## Effective electron mass among crystals that contain oxygen

For 11 crystals that contain oxygen, the effective electron mass is calculated successively with r2SCAN in VASP 6.6.1 until one is found with a value of 0.410 mₑ, within 0.020 mₑ.

The table below lists the band gap of every candidate, taken from earlier calculations.

```
candidate   structure  band gap (eV)
Lu2O3            R-3c          4.582
Si3GeO8          Fmm2          5.505
ZrHf3O8          C222          4.840
Hf2SiPbO8          Pm          1.951
SrO         rock salt          3.750
ScAgO2       P6_3/mmc          2.559
Y2Ge2O7         Fd-3m          4.052
GaSbO4           C2/m          2.103
CaAlBiO        P6_3mc          1.219
Ba3MgNb2O9      P-3m1          3.280
SiGe2SnO8        Imm2          2.598
```

In crystals that contain oxygen, a larger band gap has usually been associated with a larger effective electron mass. This observation, limited to crystals that contain oxygen, guides the order in which candidates are examined.

Starting with Si3GeO8, the calculated effective electron mass amounts to 0.619 mₑ. Since the value exceeds the target, the search turns to a crystal with a smaller band gap, namely Y2Ge2O7 (4.052 eV). The result is 0.337 mₑ. The last two results, taken along a straight line, suggest a band gap near 4.428 eV. Among those not yet calculated, Lu2O3 comes closest at 4.582 eV. Its result is 0.406 mₑ. This crystal is therefore the one sought, and the search concludes.